The task: among 12 films with (11-20) faces, find one with a surface energy of 1.467 J/m², give or take 0.040 J/m². Each candidate is calculated separately with r2SCAN, using VASP 6.6.1.

We start from the mean nearest-neighbour distance of the candidates, which earlier calculations provide:

```
candidate,crystal structure,film,mean nearest-neighbour distance (Å)
BaSn5(11-20),P6/mmm,8.0 Å,3.160
Ga2In3Sb2As3(11-20),R3m,4.3 Å,2.545
NbS(11-20),WC type,4.9 Å,2.495
AlSb(11-20),wurtzite,8.7 Å,2.646
MgHgTe2(11-20),R3m,6.9 Å,2.765
InAs(11-20),wurtzite,6.4 Å,2.627
Y2C(11-20),R-3m,8.9 Å,2.341
NiIrSi4(11-20),R-3m,7.8 Å,2.360
TaNbN2(11-20),P-6m2,7.3 Å,2.139
Zn2BeS3(11-20),P3m1,5.5 Å,2.161
Si3Ge4C(11-20),P3m1,9.4 Å,2.201
AlIn2Sb3(11-20),P3m1,9.1 Å,2.744
```

This trend holds for films with (11-20) faces in earlier results: a larger mean nearest-neighbour distance mostly comes with a lower surface energy. It helps us decide which candidate to try. The first candidate is BaSn5(11-20). Its surface energy comes out as 0.492 J/m². This is too low, so a crystal with a smaller mean nearest-neighbour distance is chosen next: MgHgTe2(11-20), with a mean nearest-neighbour distance of 2.765 Å. It gives 0.285 J/m². The value for MgHgTe2(11-20) went the wrong way. This shows that the mean nearest-neighbour distance is only a rough guide. Since the result is too low, Y2C(11-20) comes next. Its mean nearest-neighbour distance of 2.341 Å is smaller. The calculation gives 1.441 J/m². That matches the target of 1.467 J/m², so the search ends with this crystal.